Calculations with r2SCAN in the unnamed plane-wave code determine the pressure that brings the volume per atom of Cu3AsSe3S (R3m) to 20.052 Å³ within 0.050 Å³. Of all settings, only 0, 1, 2 and 4 GPa can be used for runs.

Run 1 at 1 GPa: 20.318 Å³. It is known that pressure lowers the volume per atom. With the value too high, this favours 2 GPa, which gives 20.057 Å³. The search is complete after two runs, as this result lies within tolerance.